Our task is to locate the biaxial strain in the (110) plane that brings the band gap of Be2C (antifluorite) to 1.79 eV, within 0.01 eV, by means of HSE06@PBE calculations in GPAW. The structures on which these results rest had been relaxed with PBEsol beforehand. Only the settings 0, +0.8, +1.6 and +2.4 % may be used for runs. Intermediate values are not accessible.

The first run, at 0 %, gives 1.91 eV. The first run was made at the extreme setting, and the value obtained is too high. Only settings on one side remain, so +0.8 % is taken next. It gives 1.85 eV.

A linear estimate from the last two results places the target near +1.60 %. We therefore run at +1.6 %, the nearest setting available, and obtain 1.79 eV. The result therefore meets the target within the tolerance. In total, three runs were needed.